For SiO2 (P3_221), we vary the pressure and calculate the band gap with LDA in the unnamed code until it meets 5.93 eV, within 0.03 eV. We can run calculations only at -2, -1, 0, 0.9, 2.1, 4.5 and 30 GPa.

The first run, at 0 GPa, gives 5.83 eV.

This is too low, and one run does not show which way to move, so the second run goes to 0.9 GPa. It gives 5.91 eV.

The target of 5.93 eV is met within the tolerance, so no further run is needed.